In this part I wanted to find out at which biaxial strain in the (001) plane the density of LiInCd2Se4 (I-42m) reaches 5.034 g/cm³, within 0.010 g/cm³. To answer this I ran calculations with PBEsol in VASP. The settings available to me were -3, -1.5, 0, +1.5 and +3 %, and no others.

For a starting point I chose 0 %. This gave 5.081 g/cm³. Because stretching a crystal usually lowers its density, and my value was too high, I tried +1.5 % next and obtained 5.035 g/cm³. Because this result is within the tolerance of the target, I did not need any further runs.